The aim is to find the pressure at which CuI (zinc blende) has a linear thermal expansion coefficient at 300 K of 11.39 ×10⁻⁶/K (tolerance 0.20 ×10⁻⁶/K). Calculations were run with PBEsol in VASP 6.6.1. The available settings are limited to 0, 0.5, 1 and 2 GPa.

Starting at 2 GPa, the value obtained is 9.54 ×10⁻⁶/K. An undershoot at the very first run, which used the outermost setting, leaves a single direction open. Moving one step in that direction, to 1 GPa, gives 11.28 ×10⁻⁶/K. This is within the tolerance of the target, so the search ends here.